For GeC (single layer), we seek the strain along a shortest lattice vector under uniaxial stress giving a maximum zone-centre phonon frequency without LO shift of 829 cm⁻¹, with a tolerance of 1 cm⁻¹, from PBEsol calculations carried out in VASP. Calculations are available only at -0.8, 0, +0.8 and +1.6 %.

Starting at +0.8 %, we obtain 835 cm⁻¹. This is above the target, and a single run does not show which way to move, so a second run is made at +1.6 %. It gives 828 cm⁻¹. The value of 828 cm⁻¹ at +1.6 % meets the target. In total, two runs were needed. Exactly 829 cm⁻¹ would follow at about +1.486 %, by interpolation between the runs.